Goal: find which of 11 films that contain iron has a net spin moment per atom of 1.47 μB, within 0.08 μB. The net spin moment per atom is calculated for one candidate at a time with PBE in GPAW.

Earlier calculations give the density of states near the Fermi level of every candidate:

| candidate | crystal structure | film | DOS within 0.2 eV of the Fermi level (states/eV per atom) |
|---|---|---|---|
| FeW2B2(100) | Immm | 7.9 Å | 0.56 |
| SrMgFeO4(001) | – | 12 Å, Mg at the surface | 0.18 |
| Fe2Ni2Pd(001) | – | 13 Å, Pd at the surface | 0.92 |
| MnFeSe2(11-20) | P-3m1 | 3.8 Å | 1.11 |
| MnFe6(100) | C2/m | 8.9 Å | 1.08 |
| TaFeN2(11-20) | P-6m2 | 4.4 Å | 0.60 |
| MnFeB8(110) | P2/m | 7.5 Å | 0.32 |
| Fe2NiPt(110) | Pmmm | 8.6 Å | 0.88 |
| Ta5Fe4Ni6(110) | – | 11 Å, Fe at the surface | 0.90 |
| LiFe2AgAs2(100) | – | 8 Å, Ag at the surface | 0.73 |
| Al5Fe2Ni7(110) | – | 14 Å, Fe at the surface | 0.65 |

Among films that contain iron, a higher density of states near the Fermi level has mostly gone with a larger net spin moment per atom in earlier results, so that guides which candidate to try.

A first calculation for TaFeN2(11-20) gives 0.59 μB. To raise the result, the next crystal has a higher density of states near the Fermi level: Fe2Ni2Pd(001), at 0.92 states/eV per atom. Its calculation gives 1.47 μB. This is the crystal sought, and the search ends.